My question here is which of 12 crystals of two elements reaches a bulk modulus of 41 GPa, with a tolerance of 9 GPa. I answered it by calculating candidates one after another with PBEsol in the unnamed code.

Earlier calculations provide the volume per atom of every candidate, and I collect them here.

```
candidate  structure  volume per atom (Å³)
MnW        CsCl type                 13.09
NbW        CsCl type                 16.47
Ta3Pd2        I4/mmm                 16.39
Ag8Sn         I4/mmm                 17.30
CuIr3          P-6m2                 13.58
ScN        rock salt                 11.14
NiRh2           Immm                 12.54
InAs            Immm                 22.58
ZrO2            Pbca                 13.19
TaAl5          P-3m1                 16.55
MgIn            R-3m                 22.96
TiAl5          P-3m1                 16.25
```

To choose among the candidates, I rely on a trend seen in earlier results for crystals of two elements: where the volume per atom is larger, the bulk modulus is mostly lower.

1. I began with NbW, for which the bulk modulus comes out as 251 GPa.
2. Since the value exceeds the target, the next candidate should have a larger volume per atom. I chose MgIn (22.96 Å³) and obtained 46 GPa.

With this, I have found the crystal sought. The search took two runs.